Controlling the mean nearest-neighbour distance of Ti3GeC2 (P6_3/mmc) through the biaxial strain in the (0001) plane

The question addressed here was at which biaxial strain in the (0001) plane the mean nearest-neighbour distance of Ti3GeC2 (P6_3/mmc) would equal 2.2087 Å to within 0.0010 Å. It was answered with PET-OMAD-S calculations in UPET 0.3.1. The grid of settings comprised -1.6, -0.8, 0, +0.8 and +1.6 % only.

The initial setting was 0 %, giving 2.1989 Å. The value obtained so far was too low. Since stretching a crystal usually moves its atoms apart, the next run used +1.6 %, which gave 2.2134 Å. A linear estimate from the last two runs placed the target near +1.08 %, so the next run was made at +0.8 %, the closest available setting. It gave 2.2061 Å. Although the target of 2.2087 Å fell between the results of the adjacent settings +0.8 % and +1.6 %, neither was within the tolerance. The nearest result was 2.2061 Å, obtained with +0.8 %. Interpolating linearly gave an estimate of about +1.08 % for the target.